**Matching a required lattice parameter a within crystals with the half-Heusler structure**

Which of 12 crystals with the half-Heusler structure has a lattice parameter a of 6.60 Å, within 0.05 Å? The lattice parameter a is calculated with r2SCAN in the unnamed plane-wave code, one candidate at a time. Each candidate is listed with its known mean atomic mass:

```
candidate,mean atomic mass (u)
RbLiSe,57
MnCuSb,80
ZrPtSi,105
LaPtSn,151
ZnGaAu,111
VCoSi,46
LuAuSn,164
TiNiSi,45
TiAlCu,46
MgAuSn,113
ErNiSb,116
HfRhSb,134
```

Within crystals with the half-Heusler structure, earlier results show mean atomic mass and lattice parameter a mostly rising together, a higher mean atomic mass with a larger lattice parameter a. This guides the search.

The first candidate is VCoSi, with a lattice parameter a of 5.38 Å.

The value falls short of the target, so the next candidate has a higher mean atomic mass. HfRhSb, at 134 u, gives 6.27 Å.

The result lies below the target, so LuAuSn is tried next, as its mean atomic mass is higher (164 u). It gives 6.60 Å.

The result is within the tolerance. This crystal is the one sought, found after three runs.